We have 10 crystals that contain tin. We want one with a shear modulus of 15 GPa, give or take 3 GPa. Each candidate is calculated in turn, using PET-OMat-S+D3(BJ) in UPET 0.3.1.

From earlier calculations, we have the following values of mean nearest-neighbour distance.

| candidate | structure | mean nearest-neighbour distance (Å) |
|---|---|---|
| Cs2SnBr6 | Fm-3m | 2.9169 |
| Si3SnC4 | P-43m | 1.9365 |
| PtSn2S6 | P-3m1 | 2.5178 |
| Cd2Sn2AsP3 | C2 | 2.5425 |
| PtSnSe2S2 | C2/m | 2.4864 |
| ZrSnSe2S2 | Pm | 2.5985 |
| Cd2GeSnAsP3 | P1 | 2.4275 |
| HfSnSeS3 | C2/m | 2.5693 |
| ZrHfNi2Sn2 | R3m | 2.6135 |
| GeSn2Se6 | C2/m | 2.6538 |

We can use a trend seen in crystals that contain tin. Those with a larger mean nearest-neighbour distance mostly have a lower shear modulus. We start with Cd2GeSnAsP3. The result is 30 GPa. Above the target, so the next candidate should have a larger mean nearest-neighbour distance. PtSn2S6, at 2.5178 Å, gives 26 GPa. A linear estimate from the last two results points to a mean nearest-neighbour distance near 2.7661 Å. The closest remaining candidate is GeSn2Se6, with 2.6538 Å. Its result is 15 GPa. This crystal is the one we were looking for.